We ask at which share of Te replaced by S the formation energy of AgInTe2 (I-42d) reaches -0.258 eV/atom, within 0.010 eV/atom, and answer with PBEsol calculations in VASP. Runs are available at 0, 25, 50, 75 and 100 % and at no other setting.

Our first run uses 100 % and returns -0.431 eV/atom. The opening run at the edge of the range returns a value below the target. That leaves settings on one side only, and 50 % comes next, with a result of -0.296 eV/atom. A straight line through the last two runs reaches the target at about 36 %. The nearest available setting, 25 %, gives -0.260 eV/atom. With this the search reaches -0.258 eV/atom within the tolerance and stops.

The next table gives each run from the description above in its original order.

| share replaced (%) | formation energy (eV/atom) |
|---|---|
| 100 | -0.431 |
| 50 | -0.296 |
| 25 | -0.260 |